This record follows a search through 8 crystals that contain thallium for a band gap of 3.4 eV, within 0.2 eV. Each candidate is calculated in turn with G0W0@PBE, using VASP. The atomic positions and cell shapes were taken from a prior relaxation with LDA. The table below gives the mean atomic mass of every candidate, which is known beforehand.

| candidate | mean atomic mass (u) |
|---|---|
| Tl2TeCl6 (Fm-3m) | 83.2 |
| Cs2TlBiF6 (Fm-3m) | 79.3 |
| GaTlSe2 (I4/mcm) | 108.0 |
| InTlSe2 (I4/mcm) | 119.3 |
| NaTlF4 (R-3m) | 50.6 |
| KTlTeCl6 (F-43m) | 64.9 |
| GaTlF4 (I-4m2) | 58.3 |
| AlTlSe2 (I4/mcm) | 97.3 |

For crystals that contain thallium, earlier results suggest that a higher mean atomic mass usually comes with a smaller band gap, and the search follows this.

Starting with InTlSe2, we obtain 0.9 eV. The value lies below the target. The next candidate, AlTlSe2, has a lower mean atomic mass of 97.3 u and yields 1.0 eV. Since the value falls short of the target, KTlTeCl6 was taken next because of its lower mean atomic mass of 64.9 u. The result is 3.5 eV. So this is the crystal that was looked for, and no further candidates need to be checked.